The aim was to find, among 12 crystals of space group P-6m2 that contain phosphorus, a crystal with a density of states near the Fermi level of 0.931 states/eV per atom within 0.020 states/eV per atom. Calculations used PBEsol in GPAW 26.7.0, one candidate after another.

Earlier calculations provide the mean nearest-neighbour distance for all candidates. The table lists them.

```
candidate    mean nearest-neighbour distance (Å)
CdGeAs4P2                                 2.6012
Co2SbP                                    2.3623
Co2AsP                                    2.3151
SnPF                                      2.5757
Ba2Hf2P3Br3                               2.7901
Fe2GeP                                    2.2879
Ba2Hf2P3Cl3                               2.7290
Ba2Hf2P3F3                                2.5282
Ta2AsP                                    2.5419
Co2BiP                                    2.3693
Mo2AsP                                    2.4647
Sc2AlP3                                   2.6001
```

We guided the choice by a trend seen in earlier results for crystals of space group P-6m2 that contain phosphorus. Those with a larger mean nearest-neighbour distance mostly show a lower density of states near the Fermi level. The first candidate is Ba2Hf2P3Cl3. Its density of states near the Fermi level is 0.277 states/eV per atom. To raise the result, we chose Fe2GeP, whose mean nearest-neighbour distance is smaller (2.2879 Å). This gives 0.942 states/eV per atom. It is therefore the crystal we were looking for. The search took two runs.